### A target mean nearest-neighbour distance among crystals of three elements

Which of 14 crystals of three elements has a mean nearest-neighbour distance of 1.6462 Å, within 0.0400 Å? Candidates are calculated one at a time with PET-OMAD-S using UPET. The table below gives the known mean atomic mass of every candidate.

\begin{tabular}{lrr}
\hline
candidate & structure & mean atomic mass (u) \\
\hline
ZrTi3O8 & Pm & 30 \\
ZrAgGe2 & P4/nmm & 86 \\
CaRu2P2 & I4/mmm & 61 \\
Lu2Ga3In3 & Pmm2 & 113 \\
CaWO4 & I4\_1/amd & 48 \\
Au3Pd2Ir & C2/m & 166 \\
HfTa5C6 & P-3m1 & 96 \\
Bi4SbAs3 & R3m & 148 \\
Al2NiCu & Heusler & 44 \\
ZrHf3O8 & P-4m2 & 63 \\
LaY3Se4 & Pm-3m & 90 \\
TaV5N6 & P-62m & 43 \\
SiGeO4 & P6\_3 & 27 \\
Zn4Te3S & Cc & 85 \\
\hline
\end{tabular}

The choice of candidate relies on earlier results for crystals of three elements. In those results, the mean nearest-neighbour distance is mostly larger where the mean atomic mass is higher.

The first candidate is CaRu2P2. Its mean nearest-neighbour distance comes out as 2.4773 Å.

This is too high. So a crystal with a lower mean atomic mass is next: SiGeO4, with 27 u. It gives 1.6380 Å.

This matches the target of 1.6462 Å within the tolerance. The search ends with this crystal.